The aim is to find, among 12 crystals of space group P-1, a crystal with a mean nearest-neighbour distance of 1.4102 Å, accepted within 0.0500 Å. Each candidate is calculated separately with PET-MAD-S 1.6+D3(BJ), using UPET.

Each candidate's mean atomic mass is already known. The table below lists these values.

| candidate | mean atomic mass (u) |
|---|---|
| Zr3Se2S4 | 62.2 |
| V2AlBiO8 | 38.8 |
| P2S3 | 31.6 |
| TaVCdO6 | 48.9 |
| RuP3 | 48.5 |
| Re3S4Cl | 90.3 |
| NaH4C3N3O4 | 11.3 |
| HgH4C3I2N | 46.2 |
| H15C14SO | 7.5 |
| H5C9SClO | 11.6 |
| H2C6S2I2O | 31.4 |
| H5C4SNO4 | 10.9 |

For crystals of space group P-1, earlier results indicate that the mean nearest-neighbour distance is mostly larger where the mean atomic mass is higher. The search uses this to decide which candidate to try. For the first candidate, TaVCdO6, the calculation gives 1.8305 Å. The last result exceeds the target, so H2C6S2I2O is calculated next, with a lower mean atomic mass of 31.4 u. It gives 1.4234 Å. That meets the target of 1.4102 Å within the tolerance, and the search stops after two runs.